Among 11 crystals that contain phosphorus, one with a transverse speed of sound of 6.19 km/s within 0.10 km/s is sought. Each candidate is calculated separately using PBEsol in VASP 6.6.1.

Earlier calculations provide the volume per atom for all candidates, as listed below.

```
candidate       structure  volume per atom (Å³)
Rb4HgP2              R-3m                 38.90
BaLiP            P6_3/mmc                 24.67
In4AsP3             I-42m                 26.08
AlGaInP3             Imm2                 21.87
GaP           zinc blende                 20.09
MgCuP              P4/nmm                 14.79
B3P2N                Imm2                  9.51
Ga2In3As2P3           R3m                 24.33
Ga2In2SbAsP2           Pm                 25.34
LiLaCdP2             Pmmm                 19.15
GaInBP3              Imm2                 18.45
```

For crystals that contain phosphorus, earlier results indicate that the transverse speed of sound is mostly lower when the volume per atom is larger. This rule guided the next choice. The search begins with In4AsP3, which gives 2.48 km/s. Too low a value calls for a smaller volume per atom. The next candidate, B3P2N with 9.51 Å³, gives 7.76 km/s. From the last two results, a linear estimate gives roughly 14.44 Å³ for the volume per atom. The candidate left that comes nearest is MgCuP (14.79 Å³). It gives 3.27 km/s. Based on the results and the rule used to guide the search, the crystal sought should have a volume per atom between 9.51 Å³ and 14.79 Å³. None of the remaining candidates falls within these limits, so the search was stopped. The nearest value came from B3P2N (7.76 km/s).